Finding the share of Se replaced by Bi that gives ZrTiSe4 (P2/m) the wanted distance to the site's neighbours

The question is simple to state: what share of Se replaced by Bi gives ZrTiSe4 (P2/m) a distance to the site's neighbours of 2.962 Å, to within 0.004 Å? Calculations with r2SCAN+D3(BJ) in the unnamed plane-wave code provide the answer. The settings at which I am able to carry out runs are 0, 6.25, 12.5 and 25 %.

I start with a run at 6.25 % and obtain 2.949 Å. Since the result lies below the target and one run says nothing about the direction, I add a run at 25 %, which gives 3.006 Å. Fitting a straight line through the two latest runs, I estimate 10.5 %. At 12.5 %, the closest setting available, the value is 2.960 Å. With this I have reached 2.962 Å within the tolerance, after three runs in all.